At what biaxial strain in the (001) plane does LuYTa2O8 (C2) reach a band gap of 4.15 eV, within 0.01 eV? I addressed this with a series of PBE calculations in VASP. Calculations can be carried out only at the following settings: -2.4, -1.2, 0, +1.2 and +2.4 %.

My first run used 0 % and gave a value of 4.04 eV. With the result below the target and no direction yet known, I tried +2.4 % next, which gave 4.14 eV. The result agrees with the target within the tolerance, and the search was complete after two runs.